The density of 8 crystals of space group Pmm2 that contain phosphorus is calculated one candidate after another with SevenNet-l3i5 in SevenNet, until one is within 0.090 g/cm³ of 3.577 g/cm³. Known values of mean atomic mass for each candidate are given in the table.

```
candidate    mean atomic mass (u)
Al3BAs2P2                    37.9
AlBiAsP                      85.5
Ca3BiP                       72.0
Al5InAs4P2                   50.9
TaNb3As2P2                   83.9
Al3Ga3As2P4                  47.0
Ta2NbPSe10                   91.1
In3Sb2P                     103.2
```

Among crystals of space group Pmm2 that contain phosphorus, a higher mean atomic mass has mostly gone together with a higher density in earlier results, and the choice was made accordingly. The first calculation is for Al3BAs2P2 and gives 3.263 g/cm³. The value is below the target, and Al3Ga3As2P4, with a higher mean atomic mass of 47.0 u, is tried next. It gives 3.602 g/cm³. Since the result agrees with 3.577 g/cm³, this crystal is the one that was looked for.